Goal: find the share of In replaced by Au at which the density of states near the Fermi level of In5Ni6Cu (Pmm2) equals 0.874 states/eV per atom to within 0.020 states/eV per atom. Method: PBEsol calculations in GPAW 26.7.0. Only the following settings can be used in a run: 0, 40, 60, 80 and 100 %.

Starting at 40 %, the calculation gives 0.687 states/eV per atom. This is too low. One run does not show which direction to go, so a second run is made at 60 %. It gives 0.807 states/eV per atom. A linear estimate from the last two runs puts the target near 71 %. We use the closest available setting, 80 %. It gives 0.877 states/eV per atom. This result is within the tolerance, and the search ends after three runs.